Which of 8 films that contain gallium has an ionisation energy of 5.285 eV, within 0.030 eV? To find out, the ionisation energy is calculated for one candidate at a time with r2SCAN in VASP. Earlier calculations give the band gap of each candidate, and these values are listed in the table below.

```
candidate,crystal structure,film,band gap (eV)
AlGa2As3(010),Imm2,18.1 Å,1.189
AlGaInP3(010),Cm,7.9 Å,1.700
Ga2Te5(100),I4/m,11.8 Å,1.192
GaSb(10-10),wurtzite,15.2 Å,0.633
AlGa4Sb2As3(11-20),R3m,8.3 Å,1.121
Al4GaAs5(010),Cm,8.0 Å,1.479
LiGaO2(100),Pna2_1,8.1 Å,2.444
GaIn2AsP2(010),Cc,6.2 Å,0.789
```

In earlier results for films that contain gallium, a larger band gap has mostly been accompanied by a higher ionisation energy. We use this trend to decide which of the candidates to examine.

1. We start with GaSb(10-10), for which the calculation gives 4.622 eV.
2. Being below the target, the result points toward a larger band gap, so we calculate AlGaInP3(010) (1.700 eV) and find 5.714 eV.
3. A linear estimate from the last two results places the target at a band gap of roughly 1.281 eV. Among those left, Ga2Te5(100), with 1.192 eV, is nearest, and its result is 5.644 eV.
4. Since the value lies above the target, we turn to a crystal with a smaller band gap, namely GaIn2AsP2(010) with 0.789 eV, and obtain 5.468 eV.

The results gathered so far, read alongside the rule that steered the search, point to a band gap somewhere between 0.633 eV and 0.789 eV for the crystal we are looking for. None of the remaining candidates lies in that range, so the search stops here. Of all the crystals computed, GaIn2AsP2(010) came nearest, at 5.468 eV.